The aim is to find the strain along [0001] under uniaxial stress at which the volume per atom of HfPdO3 (R-3) reaches 12.35 Å³, to within 0.01 Å³. This is answered with PET-OMAD-S calculations in UPET 0.3.1. Calculations can be run only at the following settings: 0, +1, +2 and +3 %.

Run one is made at +1 % and gives 12.25 Å³. The value so far is too low. Since stretching a crystal usually gives it more volume, the next setting lies on the side this indicates, and +2 % gives 12.30 Å³. Fitting a straight line to the last two results puts the target at roughly +3.0 %. The closest setting that can be used is +3 %, and it gives 12.35 Å³. With this the target of 12.35 Å³ is met to within tolerance, and no further runs are needed.